The mean nearest-neighbour distance of Si2Ge (C2/c) should reach 2.3406 Å, within 0.0030 Å. The biaxial strain in the (001) plane needed for this is found by Tersoff calculations in LAMMPS 22 Jul 2025. The available settings are limited to -3.6, -2.4, -1.2 and 0 %.

We start at −3.6 % and obtain 2.3190 Å. The value so far is too low. Since stretching a crystal usually moves its atoms apart, the next setting is −2.4 %, which gives 2.3337 Å.

The step was too small. Going further, to −1.2 %, gives 2.3497 Å. No available setting reaches the target of 2.3406 Å within tolerance. The results for the neighbouring settings −2.4 % and −1.2 % bracket it, but neither is close enough. The closest is −2.4 %, with 2.3337 Å, and a straight line between the two results reaches the target at about −1.9 %.